We look for a surface energy of 2.00 J/m², to within 0.08 J/m², among 13 films with (110) faces, calculating the candidates one by one with LDA in SIESTA 5.4.2. For each candidate, the mean nearest-neighbour distance is available from previous calculations and is listed below.

```
candidate      crystal structure    film  mean nearest-neighbour distance (Å)
FeNi(110)                 P4/mmm   7.0 Å                                2.393
NiPtSiGe(110)             Pmc2_1   9.1 Å                                2.317
GaAs(110)            zinc blende   8.0 Å                                2.433
MnNiSb(110)         half-Heusler  10.3 Å                                2.443
SrSe(110)              rock salt  19.7 Å                                3.023
HfSiO4(110)             I4_1/amd   4.7 Å                                1.721
NbC(110)             zinc blende   6.8 Å                                2.021
Pd(110)                      fcc   8.2 Å                                2.642
CaTe(110)              rock salt  11.1 Å                                3.056
MnPtSb(110)         half-Heusler   4.4 Å                                2.511
MgAu(110)              CsCl type  11.5 Å                                2.765
Na2Te(110)          antifluorite  10.2 Å                                3.016
GeSnSb2(110)               I-42d  11.5 Å                                2.819
```

Previous results for films with (110) faces point to a simple trend, in which those with a larger mean nearest-neighbour distance mostly have a lower surface energy. The choice of candidates follows this trend.

1. For the first candidate, MnPtSb(110), the calculation gives 1.42 J/m².
2. Too low, so we move to a smaller mean nearest-neighbour distance and try NiPtSiGe(110) (2.317 Å). Its result is 1.60 J/m².
3. A linear estimate from the last two results places the target near a mean nearest-neighbour distance of 1.886 Å. The closest remaining candidate is NbC(110), at 2.021 Å, which gives 2.39 J/m².

No untried candidate has a mean nearest-neighbour distance between 2.021 Å and 2.317 Å, which is where the results so far and the search rule place the wanted crystal. The search therefore closes here, after three runs, with NbC(110)'s 2.39 J/m² as the closest result.